**Finding a target mean nearest-neighbour distance among crystals that contain bromine**

To find a crystal with a mean nearest-neighbour distance of 3.012 Å, within 0.050 Å, candidates from a set of 11 crystals that contain bromine are calculated one by one. The calculations use PBE in VASP 6.6.1.

The search uses the mean atomic mass of each candidate, already known and given in this table.

```json
[
  {"candidate": "ZnHgAsBr (P3m1)", "mean atomic mass (u)": 105.20},
  {"candidate": "RbBr (rock salt)", "mean atomic mass (u)": 82.69},
  {"candidate": "KCaIBr2 (Pmma)", "mean atomic mass (u)": 73.18},
  {"candidate": "Rb2InAuBr6 (Fm-3m)", "mean atomic mass (u)": 96.22},
  {"candidate": "SbBrO2 (P4/mmm)", "mean atomic mass (u)": 58.42},
  {"candidate": "InTlIBr (P4mm)", "mean atomic mass (u)": 131.50},
  {"candidate": "Na4MgTe2Br2 (I4/mmm)", "mean atomic mass (u)": 59.03},
  {"candidate": "CsHgIBr2 (P4/mmm)", "mean atomic mass (u)": 124.04},
  {"candidate": "Cs6Br4O (R-3c)", "mean atomic mass (u)": 103.01},
  {"candidate": "RbNiBr3 (P6_3/mmc)", "mean atomic mass (u)": 76.77},
  {"candidate": "Ni2PBr (R3m)", "mean atomic mass (u)": 57.07}
]
```

Within crystals that contain bromine, previous results show a link between the two properties: a higher mean atomic mass mostly means a larger mean nearest-neighbour distance. The next candidate is chosen with this in mind.

RbBr is calculated first, with a result of 3.511 Å. The last result is too high, so a crystal with a lower mean atomic mass is next: Ni2PBr, whose mean atomic mass is 57.07 u. It gives 2.207 Å. By a linear estimate from the last two results, the target corresponds to a mean atomic mass near 72.89 u. The closest remaining candidate is KCaIBr2 (73.18 u), which yields 3.025 Å. This crystal fits the search, and no further candidates are needed.